For InGaZnO4 (R3m), the biaxial strain in the (10-10) plane giving a minimum direct gap of 1.074 eV, to within 0.008 eV, was sought through a series of calculations with PBEsol in Quantum ESPRESSO 7.5. Only the settings 0, +0.5, +1 and +1.5 % were open to calculation.

Starting at 0 %, the calculation returned 1.184 eV. The value from the first run was too high, and that run had already used a setting at the limit of the range. This left settings on one side only. The run with +1 % gave 1.099 eV.

From the last two runs, a linear estimate placed the target at roughly +1.29 %. The nearest setting available was +1.5 %, which gave 1.058 eV. +1 % and +1.5 % were neighbouring settings, and the target of 1.074 eV lay between their results, but neither result was within the tolerance. The closer one came from +1.5 %, with 1.058 eV. A straight line between the two results reached 1.074 eV at about +1.30 %.